This section searches 10 crystals that contain gallium for a crystal with a Young's modulus of 55 GPa, to within 10 GPa. Each candidate in turn is calculated in VASP with PBEsol. Each candidate has a formation energy known from earlier calculations. These values appear in the following table.

| candidate | structure | formation energy (eV/atom) |
|---|---|---|
| Sc2AlGaN4 | Cm | -1.36 |
| GaTlSb2 | P-4m2 | 0.05 |
| YGa2 | P6/mmm | -0.72 |
| GaIn2As2P | P-4m2 | -0.22 |
| Ga3SbAs2 | I-4m2 | -0.21 |
| Ga5InN6 | P4/mmm | -0.09 |
| GaCuTe2 | I-42d | -0.24 |
| Ga2InAs2P | Imm2 | -0.29 |
| GaIn2AsP2 | Imm2 | -0.25 |
| Sc3GaN4 | Cmmm | -1.57 |

For crystals that contain gallium, earlier results link a higher formation energy to a lower Young's modulus in most cases. The choice of the next candidate follows this rule.

We begin with Ga3SbAs2, which gives 92 GPa.

The result lies above the target. The next candidate therefore has a higher formation energy, namely Ga5InN6 at -0.09 eV/atom, and gives 329 GPa.

With Ga5InN6, the result departs from the target rather than approaching it. This shows that the formation energy is not all that matters, and the search continues. With the last value too high, GaTlSb2 is taken next, as its formation energy (0.05 eV/atom) is higher. The calculation yields 52 GPa.

Here the target of 55 GPa is met, and the crystal in question has been found after three runs.